## Finding a crystal with a given effective electron mass among sheets that contain oxygen

The aim is to find which of 10 sheets that contain oxygen has an effective electron mass of 1.3 mₑ, within 0.1 mₑ. The effective electron mass is calculated with r2SCAN+rVV10 in the unnamed code, one candidate at a time. Previous calculations supply the band gap of all candidates, as shown in the table below.

| candidate | form | band gap (eV) |
|---|---|---|
| ZnGeSn2O4 | 2 layers | 1.40 |
| NiIClO8 | 2 layers | 1.81 |
| CrClO | 2 layers | 1.60 |
| TiGeO3 | single layer | 2.00 |
| Tl2O | 2 layers | 1.05 |
| V2MoO8 | single layer | 1.59 |
| PbSeO3 | 2 layers | 3.76 |
| CrH2O2 | single layer | 1.10 |
| MgGeSn2O4 | single layer | 2.71 |
| W4S3O5 | single layer | 1.52 |

In earlier results for sheets that contain oxygen, candidates with a larger band gap have mostly had a larger effective electron mass. This is used here to narrow the choice.

For W4S3O5, the first candidate, the result is 0.4 mₑ. As the result falls short of the target, we turn to a crystal with a larger band gap, namely TiGeO3 (2.00 eV), which yields 5.5 mₑ. A straight line through the last two results puts the target at a band gap of about 1.60 eV. Of the candidates left, CrClO (1.60 eV) comes nearest, and it gave 1.2 mₑ. The result falls within the tolerance, so this crystal is the one sought, found after three runs.